**The pressure at which MgHgH3F (Amm2) reaches a target mean nearest-neighbour distance**

The question here is which pressure sets the mean nearest-neighbour distance of MgHgH3F (Amm2) to 1.9306 Å, within 0.0040 Å, and we answer it with MACE-MPA-0 calculations in MACE 0.3.16. The available settings are 0, 2, 4 and 8 GPa, and no others.

The first run, at 0 GPa, gives 1.9558 Å.

So far the result is too high, and pressure usually brings the atoms closer together. The search therefore continues with 4 GPa and obtains 1.9081 Å.

A straight line through the last two runs reaches the target at about 2.1 GPa. The nearest available setting is 2 GPa, and it gives 1.9320 Å.

The run at 2 GPa gives 1.9320 Å, which meets the target of 1.9306 Å. The search takes three runs.

The following table gathers all runs from this section in the order of their execution.

```
pressure (GPa)  mean nearest-neighbour distance (Å)
0                                            1.9558
4                                            1.9081
2                                            1.9320
```